### Which strain along [110] under uniaxial stress gives Y2Hf2O7 (Fd-3m) the required volume per atom

PET-OMat-S calculations in UPET locate the strain along [110] under uniaxial stress that gives Y2Hf2O7 (Fd-3m) a volume per atom of 13.23 Å³, within 0.01 Å³. The setup permits calculations at -1, -0.5, 0, +0.5 and +1 % and at no other settings.

We start at 0 % and obtain 13.17 Å³. The current result is too low, and stretching a crystal usually gives it more volume. The search therefore tries +1 % next and obtains 13.23 Å³. This is close enough to 13.23 Å³ to meet the tolerance, so no further runs follow.